# Finding the biaxial strain in the (001) plane that gives ZrO2 (P4_2/nmc) a chosen static permittivity

For ZrO2 (P4_2/nmc), the aim is a static permittivity of 41, within 1. The biaxial strain in the (001) plane is varied, and each setting is calculated with PBEsol in VASP 6.6.1. Runs can be carried out at -1.5, -1, -0.5 and 0 %, and at no other setting.

At 0 %, the first calculation gives 50. The opening run, at an outermost setting, returned a value above the target. All remaining candidates lie on one side of it. The search continues with −1 %, which gives 41. This lies within the tolerance of the target, and the search ends.